# Matching a required band gap within a set of crystals that contain tin

This search looked for a crystal among 13 crystals that contain tin whose band gap was 0.42 eV to within 0.09 eV. Each candidate was calculated separately with r2SCAN in VASP 6.6.1. All structures used here had been relaxed beforehand with PBE. The table below gives the known mean atomic mass of each candidate.

```json
[
  {"candidate": "VRe2Sn", "structure": "Ama2", "mean atomic mass (u)": 135.5},
  {"candidate": "GeSn5N8", "structure": "Pm", "mean atomic mass (u)": 55.6},
  {"candidate": "Hf4AlNi4Sn", "structure": "P4/m", "mean atomic mass (u)": 109.4},
  {"candidate": "TiRuSn", "structure": "P6_3/mmc", "mean atomic mass (u)": 89.2},
  {"candidate": "CaSnO3", "structure": "cubic perovskite", "mean atomic mass (u)": 41.4},
  {"candidate": "GeSn3O8", "structure": "P-4m2", "mean atomic mass (u)": 46.4},
  {"candidate": "Ba4TiNbSn2O12", "structure": "I4/mmm", "mean atomic mass (u)": 56.0},
  {"candidate": "Zn3Sn2O5", "structure": "R3m", "mean atomic mass (u)": 51.4},
  {"candidate": "Si2Ge3Sn", "structure": "I-4m2", "mean atomic mass (u)": 65.5},
  {"candidate": "Cd2SnO4", "structure": "spinel", "mean atomic mass (u)": 58.2},
  {"candidate": "SnO2", "structure": "P6_222", "mean atomic mass (u)": 50.2},
  {"candidate": "Ba2SnO4", "structure": "I4/mmm", "mean atomic mass (u)": 65.3},
  {"candidate": "InSn2N", "structure": "P6_3/mmc", "mean atomic mass (u)": 91.6}
]
```

Candidates were picked using a trend seen in earlier results for crystals that contain tin, where those with a higher mean atomic mass mostly showed a smaller band gap.

The first calculation, for Ba2SnO4, gave 3.02 eV. To bring the value down toward the target, VRe2Sn was taken next for its higher mean atomic mass of 135.5 u. The result was 0.00 eV. The result was below the target, so the next candidate had a lower mean atomic mass. This was Hf4AlNi4Sn (109.4 u), which gave 0.00 eV. The value was too low. The search moved to a lower mean atomic mass with InSn2N (91.6 u), which gave 0.00 eV. Being too low, the value called for a crystal with a lower mean atomic mass. TiRuSn, at 89.2 u, was chosen and gave 0.00 eV. Since the last result fell short of the target, Si2Ge3Sn was tried next, as its mean atomic mass of 65.5 u was lower. It gave 0.41 eV. This crystal met the tolerance, and the search ended with it. In total, six runs were made.